This workflow looks for the biaxial strain in the (0001) plane that brings the volume per atom of Al4As3P (R3m) to 22.75 Å³, with a tolerance of 0.10 Å³. The calculations use LDA in CP2K 2026.2. The set of settings for which runs can be carried out is fixed to -3, -1.5, 0, +1.5 and +3 %.

At 0 %, the first calculation gives 21.72 Å³. Because stretching a crystal usually gives it more volume, and the value so far is too low, the workflow moves to +3 %. This run gives 22.72 Å³. This result is within the tolerance, so the search ends here.